The task is to set the share of N replaced by B so that the lattice parameter a of WN (WC type) is 2.867 Å, give or take 0.001 Å. We use HSE06 calculations in the unnamed code. Only the following settings are possible for the runs: 0, 3.7, 5.56 and 12.5 %.

The first run is at 5.56 %. It gives 2.852 Å. This is too low. One run does not show which way to go. So we make a second run at 3.7 %. It gives 2.849 Å. From the last two runs, a straight line puts the target near 14.9 %. We use 12.5 %, which is nearest. This gives 2.867 Å. This result is within the tolerance. The search took three runs in total.

The table below lists all runs in the order they were made.

| share replaced (%) | a (Å) |
|---|---|
| 5.56 | 2.852 |
| 3.7 | 2.849 |
| 12.5 | 2.867 |